The task is to find the pressure at which HfN (NiAs type) has a density of 14.25 g/cm³, give or take 0.05 g/cm³. We use PET-OMAD-S in UPET and try one setting after another. Only 0, 5, 10 and 15 GPa are available as settings for the runs, and any answer must be chosen from among them.

To get started, we calculate at 0 GPa and obtain 14.09 g/cm³.

Because the current value is too low, we need to push it the other way. Here a basic physical fact helps: pressure raises the density. Following it, we choose 5 GPa and obtain 14.36 g/cm³.

The search stops at this point because the target 14.25 g/cm³ falls between the results of the neighbouring settings 0 GPa and 5 GPa, and both lie outside the tolerance. The closer one is 5 GPa, giving 14.36 g/cm³. Interpolating along a straight line between the two results places the target at about 3.0 GPa.